Using SevenNet-l3i5 in SevenNet 0.13.0, we calculate the bulk modulus of 15 crystals of space group P2_1/m one at a time until we find one at 44.0 GPa, within 7.0 GPa.

Earlier calculations already give the volume per atom for every candidate. These values are collected here.

| candidate | volume per atom (Å³) |
|---|---|
| HfVO4 | 18.8 |
| ZrHfS4 | 20.3 |
| GeSn2N4 | 15.8 |
| PtIrSi2 | 15.1 |
| CsLuSeS | 30.0 |
| PdPtSi2 | 15.3 |
| VCo2PtSi2 | 12.3 |
| YSc2N3 | 12.7 |
| HfTiGe2 | 17.4 |
| NaLi2F3 | 10.1 |
| Ni3Pd | 12.1 |
| ZrHfSe4 | 23.4 |
| In2NiPd | 17.7 |
| BaCNClO | 20.3 |
| CoNiB2 | 7.9 |

Among crystals of space group P2_1/m, a larger volume per atom has mostly gone together with a lower bulk modulus in earlier results. That trend helps decide which candidate to try next.

We started with CoNiB2, which gives 296.2 GPa.

Since the value is too high, we picked ZrHfSe4, which has a larger volume per atom of 23.4 Å³. The result is 65.0 GPa.

Too high. We therefore moved to a larger volume per atom and took CsLuSeS, with 30.0 Å³. It yields 38.3 GPa.

This crystal is the one we were looking for, so the search stops here.